## A target band gap: choosing among crystals that contain zinc

To find which of 14 crystals that contain zinc has a band gap of 3.67 eV, within 0.10 eV, we run mBJ calculations in VASP 6.6.1 on one candidate at a time. Before these calculations, the structures had been relaxed with a different method, PBEsol.

Here are the candidates with their known mean atomic mass:

| candidate | mean atomic mass (u) |
|---|---|
| Zn6Te3SeS2 (P-4m2) | 77 |
| ZnSi2GeO7 (C2) | 28 |
| ZnBeGe2As2P2 (C2) | 54 |
| ZnSnO3 (R-3) | 46 |
| Zn2Cd2SeS3 (P3m1) | 66 |
| Mg2ZnO3 (I4/mmm) | 27 |
| MnZnSe2 (Cm) | 70 |
| Zn4Te2SeS (P1) | 78 |
| ZnO (wurtzite) | 41 |
| Zn4SiS6 (Cc) | 44 |
| MgZnO2 (Ima2) | 30 |
| Mg2ZnO3 (P-3m1) | 27 |
| ZnSi2GeO6 (R3) | 29 |
| Mg5Zn3Se7S (R3m) | 56 |

Earlier results for crystals that contain zinc show that those with a higher mean atomic mass mostly have a smaller band gap. We use this to guide the choice.

1. Candidate one is ZnSnO3, and its band gap is 3.34 eV.
2. Since the value is too low, the next candidate has a lower mean atomic mass: ZnO with 41 u, giving 2.59 eV.
3. ZnO does not follow the rule of thumb, since its result is further from the target. So mean atomic mass is only a rough guide, and the search continues. Since the value is too low, the next candidate has a lower mean atomic mass: Mg2ZnO3 (I4/mmm) with 27 u, giving 4.25 eV.
4. From the last two results, a linear estimate gives a mean atomic mass of about 32 u. We take MgZnO2, the nearest remaining crystal at 30 u, and get 3.61 eV.

So this is the crystal we wanted, found after four runs.